For TaNbN2 (Imm2), I searched for the biaxial strain in the (100) plane that sets its mean nearest-neighbour distance to 2.181 Å, within 0.002 Å, using PET-OMAD-S in UPET. The settings available to me were limited to -3, -2, -1 and 0 %.

I began with 0 %, which gives 2.215 Å.

So far the value was too high. It is well established that stretching a crystal usually moves its atoms apart, so the next setting to try was −1 %, and it gave 2.199 Å.

By a straight line through the last two points, the target should lie around −2.1 %. At −2 %, the nearest setting, the result is 2.181 Å.

That result lies within the tolerance, so three runs were all it took.